# Locating the number of layers at which VGeBC (R3m) reaches a set density of states near the Fermi level

Using VASP 6.6.1 with PBE+D3(BJ), we vary the number of layers for VGeBC (R3m) until its density of states near the Fermi level comes to 0.49 states/eV per atom, within 0.01 states/eV per atom. Only the settings 1, 2, 3 and 4 layers can be computed, and the search is restricted to them.

Starting from 1 layer, the calculation returns 0.41 states/eV per atom. Run one was made at the edge of the available settings. Its value was too low, which leaves settings on one side only. Setting 2 layers comes next and gives 0.49 states/eV per atom. With this, the target is met and the search is complete.